We look for the strain along [001] under uniaxial stress at which Sc2TaNbO8 (P2) has a volume per atom of 11.82 Å³, within 0.01 Å³, and run PBE calculations in CP2K to find it. The workflow accepts only -2.25, -1.5, -0.75 and 0 % as settings, so the answer has to come from this list.

Our first run uses 0 % and returns 11.85 Å³. The current value is too high. Physics tells us that stretching a crystal usually gives it more volume. On that basis we pick -1.5 % next and get 11.78 Å³.

A straight line through the last two runs reaches the target at about -0.64 %. The nearest available setting is -0.75 %, which gives 11.82 Å³. With this result inside the tolerance, the search is complete.

All runs from this page appear in the following table in the order in which they were made.

| strain (%) | volume per atom (Å³) |
|---|---|
| 0 | 11.85 |
| -1.5 | 11.78 |
| -0.75 | 11.82 |